This entry looks for the biaxial strain in the (10-10) plane at which Ga2InCuO4 (P-6m2) has a strain normal to the plane of 1.1 %, within 0.1 %. The runs use PBEsol in VASP. Runs are available only at -1.6, -0.8, +0.8 and +1.6 %.

At +0.8 %, the first result is −0.5 %.

So far the result is too low. Since a crystal that is stretched in a plane usually gets thinner across it, the search moves to −1.6 %. The value there is 1.1 %.

The result meets the target within the tolerance. No further runs are needed.